For Hf3NbO8 (I-42m), the strain along [001] under uniaxial stress is changed until the density is 9.436 g/cm³, within 0.006 g/cm³. All runs are done with PBE in Quantum ESPRESSO. Only the values -1.5, -1, -0.5 and 0 % can be sampled in the calculations.

The starting point is −1 %. It gives 9.395 g/cm³. The last value was too low. It is known that stretching a crystal usually lowers its density. This points to −1.5 % as the next setting. The run gave 9.432 g/cm³. This is within the tolerance of the target. The search ends here.